This example shows how to search for the biaxial strain in the (001) plane that brings the mean nearest-neighbour distance of KGaSe2 (I-42d) to 2.635 Å, within 0.002 Å. Each run is a PBEsol calculation in GPAW 26.7.0. We are limited to a fixed set of settings here, namely 0, +0.8, +1.6 and +2.4 %, so no other values can be chosen.

At 0 %, the first run comes out at 2.625 Å.

With the value currently too low, we can use the fact that stretching a crystal usually moves its atoms apart. This points us to +0.8 %, which gives 2.634 Å.

That meets the target: at +0.8 % the value is 2.634 Å.